The task is to find the biaxial strain in the (0001) plane at which Sc4Al3N7 (R-3m) has a density of 4.541 g/cm³, to within 0.020 g/cm³. The answer is sought through r2SCAN calculations in VASP. The settings open to calculation are restricted to -4.5, -3, -1.5 and 0 %.

At 0 %, the starting point, the result is 4.222 g/cm³. The search has so far produced a value that is too low. Because stretching a crystal usually lowers its density, it proceeds to -1.5 %, where the result is 4.328 g/cm³. A straight line through the last two runs reaches the target at about -4.5 %. The nearest available setting, -4.5 %, gives 4.555 g/cm³. The result meets the target within the tolerance, and the search stops here, after three runs.

For reference, the runs are set out below in the order in which they were made.

| strain (%) | density (g/cm³) |
|---|---|
| 0 | 4.222 |
| -1.5 | 4.328 |
| -4.5 | 4.555 |